# Matching a target volume per atom within crystals that contain sulfur

This section searches 8 crystals that contain sulfur for a volume per atom of 16.00 Å³, with a tolerance of 0.40 Å³. The volume per atom is calculated for each candidate in turn, with PBEsol in VASP.

The table below gives the mean atomic mass of every candidate, which is known in advance.

```
candidate           mean atomic mass (u)
K2SnAs2S6 (P-3)                    49.01
Li2H2SO (Pm)                       10.66
ZrHfTi2S8 (Pm)                     51.83
AlAgSeS (Cc)                       61.47
LiGa2CuS4 (Ama2)                   42.27
Ti2NbVS8 (Pmmm)                    41.34
LiS (P6_3/mmc)                     19.50
Ba4TiSn3S12 (I4mm)                 66.90
```

The choice is guided by a trend seen in earlier results for crystals that contain sulfur: those with a higher mean atomic mass mostly show a larger volume per atom.

The calculation for LiGa2CuS4, the first candidate, gives 18.78 Å³.

The result is above the target. The next candidate, Ti2NbVS8, has a lower mean atomic mass of 41.34 u and gives 18.67 Å³.

That is too high, so a crystal with a lower mean atomic mass comes next: LiS, whose mean atomic mass is 19.50 u. It gives 15.81 Å³.

With this result the target is met, and the search among the crystals is complete.